One candidate at a time, HSE06 calculations in the unnamed code give the minimum direct gap of 12 crystals that contain silver, until one reaches 2.924 eV within 0.080 eV. A relaxation with PBEsol preceded these calculations and fixed the structures. Below, the mean atomic mass is listed for each candidate. These values are already known.

| candidate | structure | mean atomic mass (u) |
|---|---|---|
| Li3Ag5O4 | C2/m | 52.0 |
| In2CuAgS4 | I-4 | 66.2 |
| Ba2Ag2AsP | P-6m2 | 99.4 |
| NaAgSe | P4/nmm | 69.9 |
| Li3Ag2F5 | Immm | 33.2 |
| Sc2AgAuO4 | P-6m2 | 57.3 |
| AgAuI2 | P3m1 | 139.7 |
| SrAgAs | P4_2/mmc | 90.1 |
| CsAg3S2 | C2/m | 86.8 |
| AgGaS2 | I-42d | 60.4 |
| CoAgO2 | P6_3/mmc | 49.7 |
| Ag2O | Pn-3m | 77.2 |

For crystals that contain silver, previous calculations show a trend: as the mean atomic mass rises, the minimum direct gap mostly falls. A higher mean atomic mass therefore suggests a smaller minimum direct gap.

First comes CsAg3S2, whose minimum direct gap is 1.382 eV.

This is too low, so a crystal with a lower mean atomic mass is next: Li3Ag2F5, with 33.2 u. It gives 2.946 eV.

Li3Ag2F5 reaches 2.946 eV, which meets the target of 2.924 eV. This took two runs in total.